Calculations with PBE in the unnamed code are used to find at which biaxial strain in the (100) plane the mean nearest-neighbour distance of Ti3NbO8 (P2/m) equals 1.9572 Å, within 0.0020 Å. Calculations are available only at -3, -1.5, 0, +1.5 and +3 %.

At 0 %, the first calculation gives 1.9817 Å. The value found up to this point is too high. Stretching a crystal usually moves its atoms apart, so the search moves to -3 %, where the result is 1.9582 Å. The result is within the tolerance, and with that the search is complete after two runs.